A search was made for the thickness of a film with (110) faces that brought the band gap of ZnSe (zinc blende) to 1.79 eV, within 0.04 eV, using calculations with PBE in GPAW 26.7.0. Structural relaxation had been carried out separately, with PBEsol, prior to these calculations. No settings other than 4, 8, 11.9 and 15.9 Å could be used for the runs.

The search began at 8 Å, where the result was 1.96 eV. The result exceeded the target. With only one run, the direction of change was not yet known, so a further run was made at 4 Å, which gave 2.44 eV. The direction of the last step was wrong. A run on the other side, at 11.9 Å, gave 1.79 eV. This value satisfied the tolerance set for the target, and the search finished after three runs in total.